The question was which of 14 crystals of space group C2/m that contain aluminium would reach a bulk modulus of 108.5 GPa, to within 7.0 GPa. To answer it, the bulk modulus was calculated for one candidate after another with PET-OMAD-S, using UPET. From earlier calculations, the formation energy of every candidate was already known. These values are listed below.

| candidate | formation energy (eV/atom) |
|---|---|
| GaAlSb2 | 0.037 |
| TaAl6W | -0.224 |
| Li4AlAgSn2 | -0.257 |
| Na4AlAgSn2 | -0.129 |
| TiAl4Mo | -0.322 |
| Zr6Al5Ga | -0.483 |
| YAlInN3 | -0.833 |
| CsYAl8 | -0.026 |
| TiTaAl6 | -0.365 |
| Y6ScAlN8 | -1.738 |
| YSc2AlN4 | -1.705 |
| Sc2AlGaN4 | -1.389 |
| K4AlAgSn2 | -0.147 |
| Ca6AlAu | -0.191 |

Earlier results for crystals of space group C2/m that contain aluminium showed that those with a higher formation energy mostly had a lower bulk modulus, and this was used to guide the choice of candidates.

The search began with YAlInN3. Its bulk modulus came out as 171.3 GPa.

To bring the value down, a candidate with a higher formation energy was needed. The choice was Li4AlAgSn2, at -0.257 eV/atom, and its result was 34.6 GPa.

A linear estimate from the last two results placed the target at a formation energy of about -0.568 eV/atom. The nearest candidate left was Zr6Al5Ga (-0.483 eV/atom), which gave 103.2 GPa.

This crystal was therefore the one sought, found after three runs.